## Screening crystals of space group Cmcm for a target longitudinal speed of sound

This search identifies, among 12 crystals of space group Cmcm, a crystal whose longitudinal speed of sound equals 3.35 km/s within 0.20 km/s, calculating one candidate at a time (r2SCAN, VASP 6.6.1).

Each candidate's mean nearest-neighbour distance, taken from earlier calculations, is listed in the table.

| candidate | mean nearest-neighbour distance (Å) |
|---|---|
| K2NiAs2 | 2.7284 |
| Al3SbAs2 | 2.6195 |
| CsPbI3 | 3.3750 |
| Si3C | 1.9341 |
| VAlO4 | 1.7391 |
| VGaO4 | 1.7521 |
| CdSO4 | 1.6065 |
| Zr2HfAlN | 2.3835 |
| LaCN2F | 1.7659 |
| Sn | 2.8279 |
| VInO4 | 1.7810 |
| ZrSi2 | 2.5705 |

Guided by earlier results, in which crystals of space group Cmcm with a larger mean nearest-neighbour distance mostly show a lower longitudinal speed of sound, the search proceeds accordingly.

1. First, LaCN2F is calculated: 5.72 km/s.
2. The result exceeds the target. Next is Zr2HfAlN, with a larger mean nearest-neighbour distance of 2.3835 Å, which yields 6.05 km/s.
3. Contrary to the rule of thumb, Zr2HfAlN moved the result away from the target. The mean nearest-neighbour distance alone does not decide, and the search goes on. To lower the result, the next candidate has a larger mean nearest-neighbour distance: CsPbI3 at 3.3750 Å, yielding 2.14 km/s.
4. Too low. A smaller mean nearest-neighbour distance is needed, so Sn (mean nearest-neighbour distance 2.8279 Å) is calculated, giving 3.53 km/s.

The search stops here: this is the crystal sought.